The search covers 9 crystals that contain silicon and seeks an estimated Vickers hardness of 10.3 GPa, within 0.5 GPa, using PET-OMAD-S in UPET for one candidate after another. Earlier calculations provide the bulk modulus of every candidate. The table shows these values.

<table>
<tr><th>candidate</th><th>structure</th><th>bulk modulus (GPa)</th></tr>
<tr><td>Si5Ge3</td><td>P-43m</td><td>80</td></tr>
<tr><td>Si2Ge2C</td><td>Cm</td><td>108</td></tr>
<tr><td>Si7Sn5</td><td>P3m1</td><td>60</td></tr>
<tr><td>Si5C3</td><td>P-43m</td><td>159</td></tr>
<tr><td>Si3SnC4</td><td>P-43m</td><td>191</td></tr>
<tr><td>BSi2As</td><td>I-42d</td><td>106</td></tr>
<tr><td>Si2Ge3SnC6</td><td>Cm</td><td>178</td></tr>
<tr><td>Si14GeC</td><td>P-42m</td><td>96</td></tr>
<tr><td>Si9GeSnC</td><td>Cm</td><td>88</td></tr>
</table>

In earlier results for crystals that contain silicon, the estimated Vickers hardness is mostly higher when the bulk modulus is higher. The candidates are chosen with this in mind.

A calculation for Si9GeSnC, the first candidate, gives an estimated Vickers hardness of 7.3 GPa. The result falls short of the target. The search moves to a higher bulk modulus and takes Si2Ge2C (108 GPa), which gives 10.0 GPa. This crystal is the one the search looks for, so the search stops here.